**KLiNb2O6 (R32): setting the volume per atom by pressure**

The question is which pressure brings the volume per atom of KLiNb2O6 (R32) to 11.65 Å³, within 0.04 Å³. Calculations with PBEsol in Quantum ESPRESSO answer it. The available settings are 0, 3, 6 and 12 GPa. No others can be run.

Starting at 0 GPa yields 11.89 Å³. So far the result is too high. Since pressure lowers the volume per atom, the next setting is 3 GPa. It gave 11.63 Å³. This is within the tolerance. The search ends.